# A target transverse speed of sound among crystals of three elements

Question: which of 11 crystals of three elements has a transverse speed of sound of 1.991 km/s, within 0.050 km/s? We calculate the transverse speed of sound with SevenNet-l3i5 in SevenNet 0.13.0, one candidate at a time. From earlier calculations, the mean nearest-neighbour distance of each candidate is already known:

\begin{tabular}{lrr}
\hline
candidate & structure & mean nearest-neighbour distance (Å) \\
\hline
Ta3Al3C5 & P6\_3/mmc & 2.0902 \\
V4CN3 & Pm-3m & 2.0636 \\
ZnSiO3 & Cm & 1.7551 \\
CaCdF4 & C2/m & 2.3800 \\
TaNbO4 & P2\_1/c & 2.0322 \\
Ca3PbO & Pm-3m & 2.6426 \\
YPtSb & half-Heusler & 2.8685 \\
AlGa2Sb3 & I-4m2 & 2.6801 \\
B4P3N & P6\_3mc & 1.7566 \\
HfMnO3 & R-3 & 2.0664 \\
GaIrO4 & I4\_1md & 1.9573 \\
\hline
\end{tabular}

For crystals of three elements, earlier results point one way: a larger mean nearest-neighbour distance mostly comes with a lower transverse speed of sound. The choice of candidate follows this.

The first run, for CaCdF4, gives 2.619 km/s. Since that is too high, we pick a crystal with a larger mean nearest-neighbour distance, namely Ca3PbO at 2.6426 Å. It gives 2.602 km/s. Too high, so we go to a larger mean nearest-neighbour distance: YPtSb (2.8685 Å), which gives 2.012 km/s. So this is the crystal we were looking for.